We want to find the strain along [010] under uniaxial stress at which Y2TaNbO8 (C2) has a density of 6.404 g/cm³, with a tolerance of 0.010 g/cm³. To do this, we run r2SCAN calculations in VASP 6.6.1 at several settings. The calculations can only be run at the following settings: -3, -1.5, 0, +1.5 and +3 %.

To start, we try 0 %, which gives 6.523 g/cm³. The result so far is too high. Since stretching a crystal usually lowers its density, the next setting should lie on the side that corrects this, so we ran +1.5 %, which gave 6.463 g/cm³.

A straight line through the last two runs reaches the target at about +3.0 %. The nearest available setting is +3 %, which gives 6.405 g/cm³. This result meets the target within the tolerance, so we stopped the search at this point.